Search over thickness of a film with (001) faces for a target mean nearest-neighbour distance in Ta2ZnO6 (P4_2/mnm)

This report covers a search for the thickness of a film with (001) faces that gives Ta2ZnO6 (P4_2/mnm) a mean nearest-neighbour distance of 1.88 Å within 0.01 Å, based on PET-OMat-S calculations in UPET 0.3.1. Runs can only be made at the following settings: 4.6, 9.2, 13.7 and 18.3 Å.

At 13.7 Å, the first calculation yields 1.93 Å.

Above target. A run at 18.3 Å is added to determine the direction and returns 1.94 Å.

The last step went the wrong way. The next run is on the other side, at 9.2 Å, and gives 1.88 Å.

That meets the target of 1.88 Å within the set tolerance, so no further runs are needed.